## Selecting a crystal by Debye temperature from a set of crystals of space group P4/mmm

We want to find, among 12 crystals of space group P4/mmm, a crystal with a Debye temperature of 63 K, allowing 10 K either way. The Debye temperature is calculated one candidate after another with SevenNet-0 in SevenNet. We start from what earlier calculations have already established, namely the mean nearest-neighbour distance of each candidate, given in the table that follows.

| candidate | mean nearest-neighbour distance (Å) |
|---|---|
| Ca3MgO4 | 2.26 |
| CoPt | 2.67 |
| Y3InPN3 | 2.50 |
| Zr2SeN | 2.52 |
| CsLaSn2O6 | 2.24 |
| InAg2Ge | 3.04 |
| BaSnSO2 | 2.40 |
| NaInSe | 2.88 |
| NaPbO2 | 2.28 |
| NbCo2Ru | 2.61 |
| TaMoC2 | 2.21 |
| ZrTiPb2O6 | 2.17 |

For crystals of space group P4/mmm, earlier results indicate that mean nearest-neighbour distance and Debye temperature mostly run against each other. A larger mean nearest-neighbour distance tends to mean a smaller value of Debye temperature, and we let this steer the search. First we calculate NaInSe and obtain a Debye temperature of 138 K. This is too high, so we turn to a crystal with a larger mean nearest-neighbour distance: InAg2Ge, whose mean nearest-neighbour distance is 3.04 Å. It gives 68 K. This time we obtain 68 K for InAg2Ge, which meets the target after two runs.